# Finding the biaxial strain in the (0001) plane at which WMo3Te7Se (P3m1) reaches a target volume per atom

We want the biaxial strain in the (0001) plane at which WMo3Te7Se (P3m1) has a volume per atom of 25.6 Å³. A tolerance of 0.1 Å³ is allowed. The runs use rVV10 in the unnamed code. The setting is limited to a fixed set. It can take -1.5, -0.75, 0, +0.75 and +1.5 %, and nothing in between.

The search begins at 0 %, where the value is 25.9 Å³. The value so far is too high. Since stretching a crystal usually gives it more volume, the next setting is -1.5 %. It gives 25.3 Å³. The last two runs define a straight line. It meets the target at roughly -0.75 %. At -0.75 %, the nearest setting, we get 25.6 Å³. The tolerance is met, and no further run is needed.